**Searching among crystals that contain tin for a given effective hole mass**

Here the search runs over 12 crystals that contain tin. The aim is an effective hole mass of 1.68 mₑ, within 0.05 mₑ, and each candidate is calculated separately with PBEsol in VASP 6.6.1.

The table below lists the band gap of each candidate, as known from earlier calculations.

| candidate | structure | band gap (eV) |
|---|---|---|
| Hf2GeSnO8 | Pmmn | 2.09 |
| HfSnO3 | I4/m | 1.47 |
| Si4SnC5 | Imm2 | 0.80 |
| Sc2SnPbO6 | R32 | 0.98 |
| HfZn2SnO6 | P2_1/c | 2.43 |
| HfSn3Se2S6 | Cm | 0.32 |
| Si2GeSnO8 | P2 | 2.84 |
| Zn3SnO4 | Imm2 | 1.54 |
| Ti2SnPb3O9 | P4mm | 1.62 |
| GeSn3F8 | C2 | 3.19 |
| HfSiGeSnO8 | Cmm2 | 2.08 |
| Zr3HfNi4Sn4 | P-43m | 0.47 |

For crystals that contain tin, previous results indicate that the band gap and the effective hole mass tend to rise together, those with a larger band gap mostly having a larger effective hole mass. We use this to pick candidates. First we calculate HfSiGeSnO8, which gives 1.52 mₑ. Too low. Following the rule of thumb, we choose Hf2GeSnO8, whose band gap of 2.09 eV is larger, and find 1.69 mₑ. This crystal is therefore the one we were looking for.